## Searching crystals that contain aluminium for a chosen longitudinal speed of sound

The question is which of 13 crystals that contain aluminium has a longitudinal speed of sound of 8.8 km/s, within 0.1 km/s. We calculate the longitudinal speed of sound one candidate at a time, with r2SCAN in VASP. From earlier calculations we already know the mean nearest-neighbour distance of every candidate. They are collected here.

```
candidate    structure  mean nearest-neighbour distance (Å)
AlGa2SbP2         P3m1                                2.406
Ti6AlSnC2        Fm-3m                                2.275
AlRu         CsCl type                                2.585
Al3As2N         Cmc2_1                                2.099
TiAlFeCo         F-43m                                2.495
Ga3AlN4             Cm                                1.919
Al3GaSb2As2       Cmm2                                2.531
MgAl            P4/mmm                                2.969
Al4AsP3             Pm                                2.378
Al3SbAsP            Cm                                2.443
AlB3N4            Amm2                                1.601
Al3GaSb3As         R3m                                2.565
NbAl5Pt2        I4/mmm                                2.591
```

We are guided by earlier results for crystals that contain aluminium, in which those with a larger mean nearest-neighbour distance mostly show a lower longitudinal speed of sound.

For Ti6AlSnC2, the first candidate, the longitudinal speed of sound is 7.1 km/s.

Since the value is too low, we pick a candidate with a smaller mean nearest-neighbour distance. That is Ga3AlN4, at 1.919 Å, which yields 8.1 km/s.

The straight line through the two most recent results meets the target at a mean nearest-neighbour distance near 1.670 Å. So AlB3N4 is next, at 1.601 Å, and it gives 13.4 km/s.

Let us take stock. The results so far, read together with the guiding rule, place the wanted mean nearest-neighbour distance between 1.601 Å and 1.919 Å, with 8.8 km/s as the aim. No candidate we have not yet tried falls inside that window, so the search stops here. The nearest we came was 8.1 km/s, for Ga3AlN4.